We look for a crystal with a volume per atom of 11.68 Å³, within 0.20 Å³, among 12 crystals that contain ruthenium. Each candidate is calculated separately with PBE, using VASP.

The mean atomic mass is already known for each candidate and is listed in the following table.

| candidate | structure | mean atomic mass (u) |
|---|---|---|
| ScAl2RuO6 | R3 | 29.6 |
| MnRu3Si3 | Pnma | 63.2 |
| Li3Ni3RuO8 | R-3m | 28.4 |
| Ho3Co2Ru6B6 | Fmmm | 75.5 |
| Ru6Si2B | P-62m | 74.8 |
| Er2Ni3Ru | P6_3/mmc | 101.9 |
| CoNiIr2Ru4 | Pmmn | 113.3 |
| AlFe2Ru4B2 | P4/mmm | 62.7 |
| CoNiPtRu | Pmmm | 103.4 |
| FeRu | CsCl type | 78.5 |
| NbMnRu2 | Heusler | 87.5 |
| VFeRu2 | Heusler | 77.2 |

Earlier results for crystals that contain ruthenium show that those with a higher mean atomic mass mostly have a larger volume per atom. This trend guides the choice of the next candidate.

The search starts with MnRu3Si3. Its calculated volume per atom is 12.65 Å³.

The result lies above the target, so the next choice is AlFe2Ru4B2, with a lower mean atomic mass of 62.7 u. This gives 11.64 Å³.

The result falls within the tolerance, so this crystal is the one sought, found after two runs.